A band gap of 3.1 eV, within 0.2 eV, is looked for among 14 crystals of space group P1. Candidates are calculated singly with MS2 in VASP. The calculations were done on structures that had previously been relaxed with PBEsol. For each candidate, the mean atomic mass is known beforehand. These values are listed here.

```
candidate     mean atomic mass (u)
ZrW3O8                       64.23
Rb2Au2IBr5                  109.13
ScAl3B2N6                    19.30
SiO2                         20.03
Al3InB2N6                    25.12
BPO4                         17.63
TaNbSb2                     129.34
Y2Sc2InN5                    45.26
Al3GaB2N6                    21.36
K2Li8TaNbO10                 25.80
Sn2Sb2Te5                   124.33
ZrTi3O8                      30.23
Ge6Te5S                      92.15
ZrHf3O8                      62.89
```

For crystals of space group P1, earlier results indicate that the band gap is mostly smaller when the mean atomic mass is higher. This trend was applied when selecting candidates.

The search is started with TaNbSb2. Its band gap is found to be 0.0 eV. Too low a value is found, so the search moves to a lower mean atomic mass. For ZrW3O8, with 64.23 u, 0.0 eV is obtained. The result is below the target. BPO4, whose mean atomic mass is lower (17.63 u), is calculated next, and 6.0 eV is obtained. Following a straight line through the last two results, a mean atomic mass of about 40.15 u should fit. Y2Sc2InN5, with 45.26 u, is the nearest remaining and gives 1.0 eV. The linear estimate from the last two results is a mean atomic mass of about 33.66 u. The remaining candidate nearest to that is ZrTi3O8, at 30.23 u, and it gave 2.9 eV. The search is complete at this point. The crystal sought is this one, found after five runs.